This section determines the biaxial strain in the (10-10) plane that gives FeCu (WC type) a density of 8.85 g/cm³, within 0.01 g/cm³, from PBEsol calculations in VASP. The available settings are limited to -3, -2, -1 and 0 %.

We start at −3 % and obtain 9.10 g/cm³.

So far the result is too high. From physics, stretching a crystal usually lowers its density. This points to −1 %, and the run gives 8.91 g/cm³.

A linear estimate from the last two runs places the target near −0.4 %. We run the closest available setting, 0 %, and obtain 8.85 g/cm³.

The search therefore ends after three runs, since the result falls within the tolerance.